For ZnS (zinc blende), we look for the biaxial strain in the (111) plane that brings the volume per atom to 19.218 Å³, allowing a tolerance of 0.050 Å³. Each run is a WC calculation in SIESTA 5.4.2. Calculations can be run only at the settings -2, -1, 0, +1 and +2 %.

At 0 %, the first calculation yields 19.733 Å³. The result is too high. Physics helps with the next choice here: stretching a crystal usually gives it more volume. Following this, we move to −1 %, which gives 19.467 Å³. A linear estimate from the last two runs points to about −1.9 %. The nearest setting we can use is −2 %, and it gives 19.203 Å³. That lies close enough to the target of 19.218 Å³, and the search is complete after three runs.

The table below lists all the runs described above, in the order in which they were carried out.

```
strain (%)  volume per atom (Å³)
0                         19.733
−1                        19.467
−2                        19.203
```